### Searching crystals of space group P3m1 that contain oxygen for a target mean nearest-neighbour distance

This search covers 10 crystals of space group P3m1 that contain oxygen. The goal is a mean nearest-neighbour distance of 2.024 Å within 0.020 Å, and we calculate candidates one at a time using MACE-MPA-0 in MACE 0.3.16.

Below is the mean atomic mass for all candidates, known before the search starts.

| candidate | mean atomic mass (u) |
|---|---|
| MgHg3S3O | 92.28 |
| YAuTeO | 107.37 |
| LaYO3 | 55.16 |
| Zn4SO3 | 42.70 |
| ZrNbSnO6 | 44.31 |
| Cu5SnO6 | 44.37 |
| Mg3ZnO4 | 25.29 |
| ZrHfSnO6 | 53.82 |
| Si2GeSnO8 | 31.29 |
| Zn2HgO3 | 63.22 |

In earlier results for crystals of space group P3m1 that contain oxygen, the ones whose mean atomic mass is higher mostly have a mean nearest-neighbour distance that is larger, so the mean atomic mass is a useful guide here. First up is YAuTeO, with a mean nearest-neighbour distance of 2.429 Å. The result is too high, so the next mean atomic mass should be lower. Zn2HgO3 has 63.22 u. It gives 2.037 Å. The calculation for Zn2HgO3 gives 2.037 Å and meets the target. The search took two runs.